Among 11 films that contain silicon, one with an ionisation energy of 3.88 eV is sought, within 0.10 eV. The ionisation energy comes from LDA runs in CP2K, one candidate after the other. Below is the band gap for each candidate, as found in earlier calculations.

| candidate | crystal structure | film | band gap (eV) |
|---|---|---|---|
| SiGe4(100) | C2/m | 11.4 Å, H-capped | 1.0 |
| Si3S2O4(100) | – | 8 Å, S at the surface | 4.7 |
| Zr3Si3Se4O8(001) | – | 8 Å, Se at the surface | 0.3 |
| TiSiO4(100) | Cmmm | 12.6 Å | 1.1 |
| SiGeO4(001) | P2_1/c | 7.0 Å | 3.0 |
| SiGe(0001) | P-6m2 | 12.9 Å, H-capped | 0.7 |
| SiO2(100) | rutile | 8.5 Å | 4.9 |
| SiGe2Sn(110) | I-42d | 6.3 Å, H-capped | 1.5 |
| SiGe2Pb(11-20) | P3m1 | 4.2 Å | 0.4 |
| Si15P2N18(0001) | – | 7 Å, P at the surface | 1.4 |
| Si3Se2O4(100) | – | 8 Å, Se at the surface | 3.8 |

In earlier results for films that contain silicon, band gap and ionisation energy mostly rise together. A candidate with a larger band gap is therefore expected to have a higher ionisation energy. First: Si3S2O4(100). Result: 6.73 eV. Above the target. SiGe2Sn(110) has a smaller band gap, 1.5 eV, and gives 4.52 eV. Linear estimate: a band gap of about 0.6 eV. Nearest remaining candidate: SiGe(0001), at 0.7 eV. Result: 3.94 eV. This crystal meets the target of 3.88 eV, and the search ends after three runs.